The aim is to find, among 10 crystals of two elements, one with a bulk modulus of 50.08 GPa, to within 5.00 GPa. Candidates are calculated one after another with RPBE, using the unnamed plane-wave code.

The table below collects the mean nearest-neighbour distance for every candidate, as found in earlier calculations.

| candidate | mean nearest-neighbour distance (Å) |
|---|---|
| BAs (zinc blende) | 2.0963 |
| LaAs (rock salt) | 3.1242 |
| GaAs (zinc blende) | 2.5132 |
| LaAs (P6_3/mmc) | 3.0390 |
| ZrO2 (Pca2_1) | 2.0779 |
| AlAs (zinc blende) | 2.4992 |
| ZrO2 (P4_2/mnm) | 2.1264 |
| LaAs (zinc blende) | 2.9761 |
| LaAs (NiAs type) | 3.1618 |
| ZrO2 (I4_1/amd) | 2.0959 |

In previous results for crystals of two elements, the bulk modulus is mostly lower when the mean nearest-neighbour distance is larger. That trend guides which candidate to try. For BAs, the first candidate, the result is 124.67 GPa. The result is too high. We move to a crystal with a larger mean nearest-neighbour distance, GaAs (2.5132 Å), which gives 54.42 GPa. So this crystal meets the target 50.08 GPa, and no further candidates need to be checked.